This search looks for the pressure that gives CSO (R3m) a minimum direct gap of 5.557 eV, allowing 0.030 eV. All runs are done in VASP with TASK. The geometries had been relaxed with HSE06+D3 before the present calculations. The available settings are restricted to 0, 1, 2 and 3 GPa.

Starting point: 0 GPa, with a result of 6.141 eV. The first run used the outermost setting and gave a value that is too high. Only settings on one side remain, so the next run uses 1 GPa. It gives 5.900 eV. A straight line through the two latest results gives about 2.4 GPa. The nearest setting that can be used is 2 GPa. It gives 5.715 eV. By a linear estimate through the last two points, the target lies at about 2.9 GPa. The next run uses 3 GPa and yields 5.556 eV. This is within the tolerance of the target, and the search stops after four runs.

The table that follows summarizes every run, in the order in which it was made.

| pressure (GPa) | minimum direct gap (eV) |
|---|---|
| 0 | 6.141 |
| 1 | 5.900 |
| 2 | 5.715 |
| 3 | 5.556 |